**The biaxial strain in the (001) plane at which Al3AsP2 (Imm2) reaches a given volume per atom**

For Al3AsP2 (Imm2), the question is which biaxial strain in the (001) plane brings the volume per atom to 21.261 Å³, within 0.020 Å³. Runs with LDA in GPAW 26.7.0 settle it. We are restricted to the settings 0, +0.8, +1.6 and +2.4 %, since these are the only ones for which calculations can be run.

The first run, at 0 %, gives 20.813 Å³. The value so far is too low. Since stretching a crystal usually gives it more volume, the next setting lies on the side that corrects this, and it is +0.8 %. It gives 20.971 Å³. A straight line through the last two runs reaches the target at about +2.27 %. The nearest setting available is +2.4 %, which gives 21.265 Å³. With this result inside the tolerance, the search is complete. It took three runs.